For HfN (rock salt), we searched for the share of Hf replaced by Cd yielding a lattice parameter a of 4.529 Å within 0.001 Å, with each run calculated at the HSE06 level in the unnamed plane-wave code. Runs can be carried out only at 0, 3.7, 6.25 and 12.5 %, with no intermediate settings.

The search starts at 12.5 % with a result of 4.549 Å.

With the first run placed at one end of the range of settings and its result too high, all remaining candidates lie on a single side. Among them, 6.25 % comes next, and it gives 4.535 Å.

A straight line through the last two runs reaches the target at about 3.6 %. The nearest available setting is 3.7 %, which gives 4.529 Å.

With this result inside the tolerance, the search stops, having taken three runs in total.